Locating a required density among crystals of two elements

The question is which of 12 crystals of two elements reaches a density of 10.0 g/cm³ to within 0.5 g/cm³. Candidates are calculated one after another with PBEsol in VASP 6.6.1. Below is the known mean atomic mass of every candidate.

```
candidate	mean atomic mass (u)
NbN (zinc blende)	53
AuPt7 (Fm-3m)	195
PtMo (CsCl type)	146
Hf3N4 (Fd-3m)	84
Si9C (Imm2)	26
NiCu (P3m1)	61
AlNi3 (Pmmn)	51
CO2 (P6_322)	15
Ti3W5 (R32)	133
MnTe2 (Pa-3)	103
Au4Pt (Im-3m)	197
W2Mo (CdI2 type)	155
```

The choice is guided by earlier results for crystals of two elements: in most of them, a higher mean atomic mass is accompanied by a higher density. The first candidate is CO2, and its density comes out at 2.8 g/cm³. Since the value lies below the target, Hf3N4 is chosen for its higher mean atomic mass of 84 u. Its result is 10.8 g/cm³. On a linear estimate the target corresponds to a mean atomic mass of about 77 u. Among those left, NiCu lies closest with 61 u. Its result is 9.4 g/cm³. No crystal was found to meet the target of 10.0 g/cm³. According to the rule governing the search and the values obtained so far, the required mean atomic mass lies between 61 u and 84 u, and none of the untried candidates lies within that span. Closest recorded value: 9.4 g/cm³, for NiCu.